Finding the pressure that gives Sr2ZrHfO6 (Amm2) a chosen volume per atom

We want the pressure at which Sr2ZrHfO6 (Amm2) has a volume per atom of 14.4 Å³. A deviation of up to 0.1 Å³ is acceptable. The calculations use PET-OMat-S in UPET. Only the settings 0, 4, 8 and 12 GPa are open to us.

At 4 GPa, the first run yields 14.0 Å³.

So far the value is too low. We know that pressure lowers the volume per atom. The search therefore moves to 0 GPa. The result is 14.4 Å³. The result is close enough to 14.4 Å³. The search is complete after two runs.